Using UPET at the PET-MAD-S 1.6+D3(BJ) level, we search for the biaxial strain in the (001) plane at which the in-plane stress of HfO2 (rutile) equals −8.4 GPa within 0.8 GPa. In the present work, only the settings -2, -1, +1 and +2 % were accessible to calculation.

A first calculation is made at −1 %, giving −3.9 GPa.

The value obtained so far is too high. Since more stretching needs more tensile stress, the next run used −2 %, which gave −8.0 GPa.

The value thus meets the target of −8.4 GPa within the stated tolerance, and the search ends here after two runs.